Setting the volume per atom of SiO2 (rutile) through the biaxial strain in the (001) plane

The target is a volume per atom of 8.16 Å³ for SiO2 (rutile), with a tolerance of 0.03 Å³. The biaxial strain in the (001) plane is varied between runs, each calculated with MACE-MPA-0+D3(BJ) in MACE. At settings other than -1.5, 0, +1.5 and +3 %, no runs could be done.

A first run is made at 0 %. It gives 7.99 Å³.

It is known that stretching a crystal usually gives it more volume. With the current value too low, the search therefore moves to +3 %, where the result is 8.34 Å³.

A linear estimate from the last two results places the target near +1.5 %. The run is made at +1.5 %, the closest available setting, and yields 8.16 Å³.

The deviation from the target is now within the tolerance, and the search is concluded.